### Search over share of Li replaced by Na for a target volume per atom in Li3BrCl2 (Immm)

We asked at which share of Li replaced by Na the volume per atom of Li3BrCl2 (Immm) reaches 23.305 Å³, to within 0.300 Å³, and answered this with PET-MAD-S 1.6 calculations in UPET 0.3.1. Runs could be performed only at 0, 16.7, 50, 83.3 and 100 %.

The first run, at 16.7 %, gives 19.004 Å³. This is too low, and a single run does not show in which direction to move, so a second run was made at 0 %. It gives 18.008 Å³. Fitting a straight line to the last two points gives an estimate of about 89 %. The next run is at the nearest available setting, 83.3 %, and gives 22.600 Å³. A straight line through the last two runs reaches the target at about 96 %. The nearest available setting is 100 %, which gives 23.421 Å³. The result falls within the tolerance, which completes the search after four runs.